# A target maximum zone-centre phonon frequency without LO shift among crystals that contain selenium

Goal: find, among 15 crystals that contain selenium, a crystal whose maximum zone-centre phonon frequency without LO shift is 222 cm⁻¹ within 10 cm⁻¹. Calculations use MACE-MPA-0+D3(BJ) in MACE, one candidate at a time.

Earlier calculations already give the mean nearest-neighbour distance of every candidate, listed below.

| candidate | mean nearest-neighbour distance (Å) |
|---|---|
| W2MoSe2S4 (Cm) | 2.43 |
| Ga2In6Te3Se5 (Pm) | 2.65 |
| Zn4TeSe3 (Cm) | 2.47 |
| Sn4SeS7 (P3m1) | 2.58 |
| Sb3AsTe5Se (Cm) | 2.81 |
| Sc2Te2Se (R3m) | 2.77 |
| Sb4Te3Se3 (P-1) | 2.88 |
| TiSn2Se3S3 (P3m1) | 2.57 |
| Bi2Sb2Te3Se3 (Pm) | 2.94 |
| Cu2Bi2SeSO2 (P4mm) | 2.36 |
| VCu3Se4 (P-43m) | 2.37 |
| KLiSe2 (P6_3/mmc) | 2.80 |
| Al6Se5S (Cm) | 2.41 |
| Ag2HgSiTe3Se (Cm) | 2.53 |
| Be3Cd3Se5S (P3m1) | 2.32 |

For crystals that contain selenium, past results show a larger mean nearest-neighbour distance usually together with a lower maximum zone-centre phonon frequency without LO shift. Candidates are picked accordingly.

For Sn4SeS7, the first candidate, the calculated maximum zone-centre phonon frequency without LO shift is 314 cm⁻¹.

The result lies above the target, so the search moves to a larger mean nearest-neighbour distance. Sc2Te2Se, at 2.77 Å, gives 247 cm⁻¹.

The two most recent results, joined by a straight line, point to a mean nearest-neighbour distance of roughly 2.84 Å. Sb3AsTe5Se, with 2.81 Å, is the nearest remaining candidate, and its calculation gave 166 cm⁻¹.

A linear estimate from the last two results places the target near a mean nearest-neighbour distance of 2.78 Å. The closest remaining candidate is KLiSe2 (2.80 Å), which gives 226 cm⁻¹.

Found it. This crystal meets the tolerance after four runs.